Reaching a wanted band gap in SiO2 (P6_222): a scan of the biaxial strain in the (10-10) plane

Using PBE in GPAW 26.7.0, we search for the biaxial strain in the (10-10) plane that gives SiO2 (P6_222) a band gap of 5.509 eV, within 0.009 eV. At settings other than -0.8, 0, +0.8 and +1.6 %, no runs could be done.

A first run at 0 % results in 5.573 eV. Too high so far, and with only one run the direction is not known. A second run at −0.8 % gives 5.613 eV. A linear estimate based on the last two runs points to about +1.28 %. We therefore run at +1.6 %, the closest available setting, and obtain 5.437 eV. A linear estimate from the last two runs puts the target at about +0.62 %, so the next run is at +0.8 %, the nearest setting available. It gives 5.514 eV. The difference from the target is within the tolerance, and the search was complete after four runs.

All of these runs are collected in the following table in the order they were carried out.

| strain (%) | band gap (eV) |
|---|---|
| 0 | 5.573 |
| −0.8 | 5.613 |
| 1.6 | 5.437 |
| 0.8 | 5.514 |